# Searching crystals of four elements for a target Debye temperature

This search goes through 12 crystals of four elements looking for a Debye temperature of 162.79 K, within 10.00 K. We run PET-OMat-S in UPET 0.3.1 on one candidate at a time.

From previous calculations we know the mean nearest-neighbour distance for every candidate. Here they are:

| candidate | structure | mean nearest-neighbour distance (Å) |
|---|---|---|
| In5Sb2AsP2 | Cm | 2.6578 |
| Na4Li8Hg3Pb | Pm-3m | 2.9951 |
| Sc4GaInN6 | Cm | 2.0908 |
| CdHgTeS | R3m | 2.6576 |
| Co3PdSi3Ge | Pm | 2.3189 |
| Hf3Co4Ni2Si6 | C2/m | 2.3636 |
| Zn3Cd5SeS7 | P3m1 | 2.4760 |
| TiIn2CoN4 | P-6m2 | 2.0506 |
| AlB4P4N | R3m | 1.8880 |
| CaFe2AsP | I4mm | 2.3966 |
| Co2NiSn2S2 | C2/m | 2.3179 |
| ZrWSn2Se8 | C2/m | 2.6300 |

Previous calculations on crystals of four elements show a pattern: where the mean nearest-neighbour distance is larger, the Debye temperature is mostly lower. This steers our choice. We began with Hf3Co4Ni2Si6, whose Debye temperature comes out at 436.88 K. The result is above the target, so the next pick has a larger mean nearest-neighbour distance. That is In5Sb2AsP2, with 2.6578 Å, and it gives 231.70 K. That is too high, so we moved to a crystal with a larger mean nearest-neighbour distance: Na4Li8Hg3Pb, at 2.9951 Å. It gives 161.08 K. That matches the target of 162.79 K, so this crystal is our answer and the search is done.